Among 12 crystals with the zinc-blende structure, one with a lattice parameter a of 6.2885 Å, within 0.0900 Å, is sought. The lattice parameter a is calculated for one candidate at a time at the PBEsol level with VASP.

For every candidate, the mean atomic mass is already available and is listed below.

| candidate | mean atomic mass (u) |
|---|---|
| CsH | 67.0 |
| BN | 12.4 |
| AgO | 61.9 |
| SrO | 51.8 |
| GaN | 41.9 |
| SmS | 91.2 |
| AlP | 29.0 |
| InGe | 93.7 |
| CsRe | 159.6 |
| KCl | 37.3 |
| GaP | 50.3 |
| BeS | 20.5 |

Earlier results for crystals with the zinc-blende structure show that a higher mean atomic mass mostly goes with a larger lattice parameter a, and this trend is used to guide the choice of candidates.

A value of 5.4715 Å is obtained for AlP, the first candidate.

As the result is too low, AgO is calculated next, its mean atomic mass of 61.9 u being higher. It yields 4.9458 Å.

Against the rule of thumb, AgO gives a value further from the target. The mean atomic mass is therefore not the only relevant factor, and further candidates are examined. A higher mean atomic mass is sought next because the value is too low, and InGe, with a mean atomic mass of 93.7 u, gives 6.1212 Å.

Since this result is too low, a crystal with a higher mean atomic mass is selected next: CsRe, with 159.6 u, which gives 6.2298 Å.

This crystal is therefore the one sought, and the search was ended after four runs.